Candidates among crystals of space group R-3m for a set effective electron mass

r2SCAN calculations in the unnamed plane-wave code are run on 13 crystals of space group R-3m, one at a time, until one shows an effective electron mass of 0.536 mₑ within 0.010 mₑ. Earlier calculations give the band gap of each candidate:

| candidate | band gap (eV) |
|---|---|
| HgCN2 | 1.0 |
| Sc3AlN4 | 0.6 |
| LiScO2 | 4.3 |
| LiAgCl2 | 3.1 |
| RbBiO2 | 1.1 |
| Cs2Ge2O3 | 1.5 |
| MgSn3C4N8 | 0.9 |
| LaCuO2 | 2.7 |
| HgPb3Se4 | 0.5 |
| KAsO2 | 0.6 |
| HfSi5N8 | 2.4 |
| SrCaO2 | 3.9 |
| LiInAg6O4 | 0.8 |

Earlier results for crystals of space group R-3m show that those with a larger band gap mostly have a larger effective electron mass. This guides the choice. The first candidate is HgPb3Se4, with an effective electron mass of 0.207 mₑ. This is too low, so the next candidate has a larger band gap: LiAgCl2, at 3.1 eV. It gives 0.409 mₑ. The value is too low. Moving to a larger band gap, we take LiScO2, whose band gap is 4.3 eV, and obtain 0.598 mₑ. A linear estimate from the last two results places the target near a band gap of 3.9 eV. The closest candidate left is SrCaO2, at 3.9 eV, which yields 0.540 mₑ. That matches the target of 0.536 mₑ, and the search among the crystals stops here.